This workflow searches 11 crystals that contain selenium for one whose Young's modulus equals 22.7 GPa to within 1.0 GPa, calculating candidates one after another with SevenNet-0+D3(BJ) in SevenNet. As a starting point, the workflow draws on earlier calculations of the formation energy, listed here for every candidate.

```
candidate      structure  formation energy (eV/atom)
ScSbTeSe2            R3m                     -0.8841
GeSn3Se7S             Pm                     -0.3893
ZrHf2Se4S2            Cm                     -1.4609
InSe                 R3m                     -0.5014
Mn2Cd2Te3Se           Cm                     -0.2721
Zn2BeCdTe2Se2       Cmm2                     -0.4840
Ga7InSe7S           P3m1                     -0.5791
Bi4Se3S3            C2/m                     -0.4431
AlGaSe3               Cm                     -0.6480
Bi2Sb2TeSe2S3         Pm                     -0.3215
GaInSe2            P-6m2                     -0.5249
```

For crystals that contain selenium, a higher formation energy has mostly been found together with a lower Young's modulus in earlier results. The search uses this to decide which candidate to calculate next.

The first candidate is Zn2BeCdTe2Se2, whose Young's modulus comes out as 43.5 GPa. Since the result lies above the target, a crystal with a higher formation energy is taken next: Mn2Cd2Te3Se, at -0.2721 eV/atom, which gives 23.2 GPa. The result matches the target of 22.7 GPa within the tolerance, so the search stops with this crystal.